Calculations with MACE-MPA-0 in MACE 0.3.16 seek the strain along [100] under uniaxial stress at which the transverse strain of FeSO4 (Cmcm) equals 1.124 %, within 0.100 %. Runs can be made at -2.4, -1.2, +1.2 and +2.4 % only.

A first calculation at −1.2 % yields 0.564 %. The last result was too low. In general, a crystal that is stretched in one direction usually shrinks across it. This led to −2.4 % as the next setting, with a result of 1.150 %. This is close enough to the target. The search took two runs in all. An interpolation between the runs places exactly 1.124 % at about −2.35 %.